Searching tin vacancies for a given defect formation energy

The runs below search 12 tin vacancies for one whose defect formation energy is 2.8 eV, allowing 0.4 eV either way. Each run covers one candidate and uses PBEsol in Quantum ESPRESSO. The table below lists the outward shift of the neighbours of each candidate, taken from earlier calculations.

| candidate | crystal structure | defect | mean outward shift of neighbours (Å) |
|---|---|---|---|
| Zr3Sn | Pm-3n | Sn vacancy, cell of 31 atoms | −0.004 |
| Ge2Sn3 | R3m | Sn vacancy (site 2 of 6), cell of 29 atoms | −0.628 |
| TiSn3S8 | R-3m | Sn vacancy, cell of 23 atoms | −0.169 |
| Mg2Sn | antifluorite | Sn vacancy, cell of 23 atoms | −0.103 |
| Sn | diamond | Sn vacancy, cell of 31 atoms | −0.648 |
| SnAs | rock salt | Sn vacancy, cell of 31 atoms | 0.054 |
| Si2GeSn3N8 | C2 | Sn vacancy (site 2 of 2), cell of 27 atoms | −0.004 |
| Si3Ge4Sn | R3m | Sn vacancy, cell of 31 atoms | −0.475 |
| SnPbO3 | cubic perovskite | Sn vacancy, cell of 39 atoms | 0.032 |
| Ge3Sn | Cm | Sn vacancy (next to 1 Ge and 3 Sn), cell of 23 atoms | −0.497 |
| BaSnO3 | cubic perovskite | Sn vacancy, cell of 34 atoms | 0.122 |
| GeSn3O8 | Immm | Sn vacancy (site 1 of 2), cell of 23 atoms | 0.043 |

Among tin vacancies, earlier results suggest that a larger outward shift of the neighbours mostly goes with a higher defect formation energy. The search uses this to choose the next candidate.

The Sn vacancy in Ge3Sn is calculated first, with a result of 0.9 eV. Too low, so the next choice is the Sn vacancy in Si3Ge4Sn, whose outward shift of the neighbours is larger (−0.475 Å). The result is 1.6 eV. To bring the result up, the search picks a crystal with a larger outward shift of the neighbours: the Sn vacancy in TiSn3S8 (−0.169 Å). It gives 2.0 eV. The last result is too low, so a crystal with a larger outward shift of the neighbours is next: the Sn vacancy in Zr3Sn, whose outward shift of the neighbours is −0.004 Å. It gives 2.7 eV. With this result the search is complete. It took four runs in total.